Among 11 films with (100) faces that contain oxygen, a crystal with an electron affinity of 5.35 eV, within 0.10 eV, was sought. Candidates were calculated one after another with r2SCAN in VASP. Prior to these calculations, PBEsol had been used to relax the crystal structures.

The table below lists the band gap of the candidates, as obtained in earlier calculations.

```
candidate       crystal structure                     film  band gap (eV)
HfO2(100)                P4_2/nmc                    3.6 Å            4.4
Ta2FeO6(100)             P4_2/mnm                    7.2 Å            0.4
Hf5Se2O8(100)                   –  12 Å, Se at the surface            0.6
Zr2SO3(100)                     –   10 Å, S at the surface            1.7
LaNbSi2O8(100)              I-4m2                    3.4 Å            1.6
SrZrO3(100)                  Pnma                   11.6 Å            4.1
SiGeN2O(100)                 P2_1                    9.6 Å            3.5
CuBiTeO(100)               P4/nmm                    8.0 Å            0.2
SiO2(100)                P4_12_12                    5.0 Å            6.4
KLaTiO4(100)               P4/nmm                    3.8 Å            3.9
Al2O3(100)                   C2/m                   22.9 Å            5.2
```

In selecting candidates, I relied on the trend found earlier for films with (100) faces that contain oxygen: those with a larger band gap mostly showed a smaller electron affinity.

For the first candidate, Zr2SO3(100), the calculation gave an electron affinity of 5.19 eV. To bring the value up, the search moved to a smaller band gap: LaNbSi2O8(100), with 1.6 eV, gave 5.35 eV. This crystal met the target within the tolerance, which concluded the search after two runs.